Our question: which of 11 crystals that contain aluminium has an effective hole mass of 1.1 mₑ, within 0.1 mₑ? We calculate the effective hole mass for one candidate at a time, with PBEsol in Quantum ESPRESSO 7.5. From earlier calculations, we have the following values of minimum direct gap.

```
candidate,structure,minimum direct gap (eV)
AlGaCu2S4,I-4,1.220
Sc5AlN6,R32,1.584
NbAlO4,P2_12_12,2.589
YAlGa2N4,P3m1,2.049
AlCd2AgSe4,I-42m,0.698
InAlN2,Pmc2_1,1.321
Al2CS,P-4m2,1.300
YScAl2O6,R3,4.818
LaYAl2O6,P4/mmm,3.230
Al2GaAs2P,Cm,1.490
AlGa4In3N8,Pm,0.758
```

In earlier results for crystals that contain aluminium, minimum direct gap and effective hole mass mostly rise together. So we pick candidates by their minimum direct gap.

First up: AlGaCu2S4. We get an effective hole mass of 0.5 mₑ. To bring the value up, the next candidate has a larger minimum direct gap: LaYAl2O6 (3.230 eV). The result is 0.8 mₑ. Since the value is too low, a crystal with a larger minimum direct gap is chosen next. This is YScAl2O6, with 4.818 eV, and it gives 1.0 mₑ. So this is the crystal that matches the target of 1.1 mₑ. The search ends.